Searching crystals of space group P3m1 for a target band gap

This search goes through 15 crystals of space group P3m1 one at a time, calculating the band gap with G0W0@PBE in VASP, until one reaches 1.186 eV within 0.050 eV. Before the calculations, the structures were relaxed using r2SCAN+D3(BJ).

The table lists the known mean atomic mass of every candidate.

<table>
<tr><th>candidate</th><th>mean atomic mass (u)</th></tr>
<tr><td>HfSeS</td><td>96.51</td></tr>
<tr><td>Al2TeSe</td><td>65.13</td></tr>
<tr><td>Hf2Se3S</td><td>104.33</td></tr>
<tr><td>HfSnSe2S2</td><td>86.54</td></tr>
<tr><td>GaIn3Te4</td><td>115.57</td></tr>
<tr><td>SnPbS4</td><td>75.69</td></tr>
<tr><td>Ga4TeSeS2</td><td>68.70</td></tr>
<tr><td>Al4TeSeS2</td><td>47.33</td></tr>
<tr><td>TiSnS4</td><td>49.14</td></tr>
<tr><td>Zr2HfSe3S3</td><td>77.11</td></tr>
<tr><td>ZrSnS4</td><td>56.36</td></tr>
<tr><td>Al4Se3S</td><td>47.11</td></tr>
<tr><td>ZrHfSnSe6</td><td>95.81</td></tr>
<tr><td>HfSnS4</td><td>70.91</td></tr>
<tr><td>WMoSeS3</td><td>75.82</td></tr>
</table>

The choice is guided by earlier results for crystals of space group P3m1: in these, a higher mean atomic mass usually comes with a smaller band gap. For HfSnSe2S2, the first candidate, the band gap is 1.393 eV. The value is too high, so the next candidate, HfSeS, has a higher mean atomic mass (96.51 u). It yields 1.502 eV. HfSeS does not follow the rule of thumb: its result lies further from the target, so the mean atomic mass alone is not enough. We continued. As the value is too high, a candidate with a higher mean atomic mass is selected, namely GaIn3Te4, with 115.57 u. Its result is 0.761 eV. The last two results, taken on a straight line, point to a mean atomic mass near 104.64 u. Next is Hf2Se3S, closest at 104.33 u. It gives 1.168 eV. So this is the one, and the search is complete after four runs.